## Share of Te replaced by S needed for a given bulk modulus in CdTe (zinc blende)

For CdTe (zinc blende), the aim is to locate the share of Te replaced by S at which the bulk modulus equals 42.4 GPa within 0.9 GPa. The runs below were done with Stillinger-Weber in LAMMPS 22 Jul 2025. For this question the available runs cover 0, 25, 50, 75 and 100 % only.

Starting at 75 %, the calculation gives 55.8 GPa.
The value is too high so far, and with a single data point the direction is not yet known. The second run, at 100 %, comes out at 61.0 GPa.
A straight line through the last two runs reaches the target at about 11 %. The nearest available setting is 0 %, which gives 42.6 GPa.
The value is close enough to the target of 42.4 GPa, which ends the search after three runs.

The runs described above are listed in the table below in the order in which they were made.

| share replaced (%) | bulk modulus (GPa) |
|---|---|
| 75 | 55.8 |
| 100 | 61.0 |
| 0 | 42.6 |